I am searching for the biaxial strain in the (0001) plane that brings the volume per atom of BiFeO3 (R3c) to 12.647 Å³, within 0.030 Å³. Each run is a PBEsol calculation in Quantum ESPRESSO. Runs are possible at 0, +1.2, +2.4 and +3.6 % and at no other setting.

The first run, at 0 %, gives 12.115 Å³. The current value is too low, and stretching a crystal usually gives it more volume. That points me to +2.4 %, which came out at 12.465 Å³. The last two runs, joined by a straight line, point to about +3.6 %. The closest I can take is +3.6 %, which gives 12.660 Å³. Good enough: the result is within tolerance, and I made three runs in total.